For Ga3InO6 (Cm), the share of Ga replaced by Al was varied to bring the band gap to 2.8 eV, within 0.1 eV. Each run was a PBE calculation in CP2K. Before these calculations, all structures had been relaxed with PBEsol. We were able to run the calculations at 0, 33.3, 66.7 and 100 % and at no other settings.

The search began at 100 %, with a result of 3.2 eV.

With the first result too high at the outermost setting, only one direction was left to search. I then ran 33.3 %, and it gave 2.2 eV.

The last two runs, joined by a straight line, pointed to about 73 %. Since the nearest available setting was 66.7 %, the run was made there. It gave 2.8 eV.

This was within the tolerance of the target, so the search ended.

The runs were recorded in the table below in the same order as they were made.

| share replaced (%) | band gap (eV) |
|---|---|
| 100 | 3.2 |
| 33.3 | 2.2 |
| 66.7 | 2.8 |